Task: among 10 crystals that contain gallium, find one with a volume per atom of 25.606 Å³ (tolerance 0.200 Å³). Method: PBE+D3(BJ), in GPAW, one candidate per run.

Each candidate, with its mean atomic mass, which is already known:

```
candidate            mean atomic mass (u)
AlGa9In2Se12 (P31m)                    76
GaIn3P4 (P-43m)                        67
GaCuBr4 (P2/m)                         75
GaAgTe2 (I-42d)                       108
GaTlSeS (P3m1)                         96
Ga4SeS3 (P3m1)                         57
Ga2Te2Se (R-3m)                        95
Ga2AsP (P3m1)                          61
GaIn5Se6 (Cm)                          93
Ga4Au4Se5S3 (P3m1)                     97
```

The choice is guided by earlier results for crystals that contain gallium, in which those with a higher mean atomic mass mostly also have a larger volume per atom. First, GaIn3P4. Result: 24.158 Å³. Below the target, so the choice moves to a higher mean atomic mass. AlGa9In2Se12 (76 u) gives 25.517 Å³. The result matches the target 25.606 Å³, so this is the crystal looked for. The search stops after two runs.